**The volume per atom of Ni2Pd2Si3Ge (Pm) and the biaxial strain in the (001) plane needed to hit the target**

To see where the volume per atom of Ni2Pd2Si3Ge (Pm) comes to 13.673 Å³ within 0.010 Å³, I varied the biaxial strain in the (001) plane and calculated each case with MACE-MPA-0 in MACE 0.3.16. I can't choose the setting freely. The runs can be done at -1.5, -1, -0.5 and 0 % and at no other values.

The first calculation was at 0 %. It came out at 13.744 Å³. The last result was too high, and since stretching a crystal usually gives it more volume, -0.5 % was the sensible next setting. That run gave 13.679 Å³. Close enough to the target, so I stopped here.